The aim of this search is to find the share of S replaced by Te at which the mean nearest-neighbour distance of PtSeS (single layer) reaches 2.4386 Å, within 0.0060 Å. Each run is a PBEsol calculation in VASP. No run can be made at settings other than 0, 33.3, 66.7 and 100 %.

A first run is made at 100 %. It gives 2.5784 Å. Because the first run was made at an extreme setting and came out too high, every remaining choice lies on one side of it. The workflow therefore moves to 33.3 %, and this run returns 2.4564 Å. The direction was right, and the next run goes further along it, to 0 %. The result there is 2.4264 Å. At this point the search stops with no match. The results for 0 % and 33.3 % enclose the target of 2.4386 Å, but both lie outside the tolerance, and no setting exists between them. The closest result belongs to 0 %, which gives 2.4264 Å. A straight line through the two results meets the target at about 14 %.

Here is the complete set of runs from this workflow, arranged by the order of execution.

```
share replaced (%)  mean nearest-neighbour distance (Å)
100                                              2.5784
33.3                                             2.4564
0                                                2.4264
```